**Setting the share of Be replaced by Mg to match a wanted volume per atom for BeTe (zinc blende)**

Goal of this workflow: a volume per atom of 21.419 Å³ (within 0.500 Å³) for BeTe (zinc blende), reached by adjusting the share of Be replaced by Mg. Each run is an LDA calculation in VASP 6.6.1. You can choose from 0, 25, 75 and 100 %. Other settings cannot be run.

We start at 75 % and get 29.494 Å³. This is too high. To find out which way the value moves, we make a second run at 25 % and get 24.213 Å³. The direction is right and the step was too short. Going on to 0 %, we get 21.603 Å³. This is within the tolerance of the target, so the search stops here.